We're looking among 12 crystals of space group Cm that contain sulfur for one with a static permittivity of 9.8, to within 0.1. We work through them one by one, using PBEsol in VASP.

For each candidate, the minimum direct gap is already known from earlier calculations, as shown in the table.

```json
[
  {"candidate": "BeCu2SiSeS3", "minimum direct gap (eV)": 1.3},
  {"candidate": "Zn5SeS4", "minimum direct gap (eV)": 1.8},
  {"candidate": "MgZn2CdS4", "minimum direct gap (eV)": 1.9},
  {"candidate": "MgZnS2", "minimum direct gap (eV)": 2.7},
  {"candidate": "CaMg2CdS4", "minimum direct gap (eV)": 2.6},
  {"candidate": "KPH2SO3", "minimum direct gap (eV)": 4.7},
  {"candidate": "Mg2BeCdS4", "minimum direct gap (eV)": 2.5},
  {"candidate": "Mg4TeS3", "minimum direct gap (eV)": 1.9},
  {"candidate": "CaCu2SiSeS3", "minimum direct gap (eV)": 1.7},
  {"candidate": "CuAg2C3S3N3", "minimum direct gap (eV)": 2.4},
  {"candidate": "Mg4Te3S", "minimum direct gap (eV)": 1.8},
  {"candidate": "Cs2RbKS6", "minimum direct gap (eV)": 1.5}
]
```

In crystals of space group Cm that contain sulfur, the trend from earlier results is that the static permittivity is mostly lower where the minimum direct gap is larger. We'll let that guide the choice.

Starting with KPH2SO3, the result is 6.9. This is too low. A crystal with a smaller minimum direct gap is next. This is MgZnS2, with a minimum direct gap of 2.7 eV. It gives 7.8. Too low. Next is Cs2RbKS6, whose minimum direct gap is smaller at 1.5 eV, and it gives 7.5. So Cs2RbKS6 took us further from the target, even though minimum direct gap said otherwise. Minimum direct gap is only a rough guide, and the search continues. Since the result is below the target, we pick BeCu2SiSeS3 with its smaller minimum direct gap of 1.3 eV. That gives 9.8. This crystal fits, and the search ends after four runs.